## Finding the biaxial strain in the (001) plane for a set volume per atom in Si2GeC (I-42d)

This entry finds the biaxial strain in the (001) plane at which the volume per atom of Si2GeC (I-42d) reaches 14.98 Å³, within 0.03 Å³. Calculations with PBEsol in VASP supply each value. Only the settings -1, 0, +1 and +2 % are available for this search.

Starting at -1 %, the calculation gives 14.65 Å³.

The current value is too low. It is known that stretching a crystal usually gives it more volume. This points the search to 0 %, and the run there gives 14.82 Å³.

The last two runs, joined by a straight line, point to about +0.9 %. The search takes +1 %, the nearest available, and obtains 14.99 Å³.

This lies within the tolerance, so the search stops here.